Candidates are calculated one after another until one has a maximum atomic spin moment of 3.0 μB, within 0.2 μB. The pool holds 14 crystals of three elements. The method is PBE+U in VASP. Earlier calculations provide the volume per atom for all candidates. The table gives them.

| candidate | volume per atom (Å³) |
|---|---|
| Gd3Al2Ge2 (Cmcm) | 23.15 |
| In2Ni2O5 (Cmcm) | 13.23 |
| GdNi4Sn2 (P4_2/mnm) | 16.61 |
| Ta2Ni3O8 (P-1) | 11.13 |
| InNiF5 (Cmcm) | 14.87 |
| NaVF5 (Pnma) | 15.03 |
| Ni2P3O10 (P2_1/m) | 11.72 |
| MnPt2O4 (spinel) | 13.11 |
| CrPtO3 (R-3) | 11.32 |
| EuIr4C4 (P4_2/nmc) | 15.14 |
| Gd4B2C3 (Pbam) | 18.22 |
| GdNiSi3 (P2/m) | 16.67 |
| Gd2Cu3P4 (Ibam) | 16.77 |
| Eu7Tl3C2 (Cmmm) | 30.28 |

Among crystals of three elements, a larger volume per atom mostly goes with a larger maximum atomic spin moment. This rule comes from earlier results. It is used to pick the next candidate.

The first candidate is GdNiSi3. Its maximum atomic spin moment comes out as 6.9 μB.

The value is too high. The search moves to a smaller volume per atom. For CrPtO3, with 11.32 Å³, the result is 3.1 μB.

This result meets the target of 3.0 μB. The search ends with this crystal.